Exercise: find the strain along [111] under uniaxial stress for which the density of LaAlO3 (cubic perovskite) equals 6.49 g/cm³ to within 0.01 g/cm³. We use PBE, as implemented in SIESTA. Runs are possible only at the settings -4.5, -3, -1.5 and 0 %.

A first calculation at 0 % yields 6.36 g/cm³. Physics helps here: stretching a crystal usually lowers its density. The current value is too low. So we move to −1.5 %. Its result is 6.43 g/cm³.

From the last two points, a straight line predicts the target at roughly −2.8 %. We choose −3 %, which is closest. The result is 6.49 g/cm³. The tolerance is met. The search took three runs.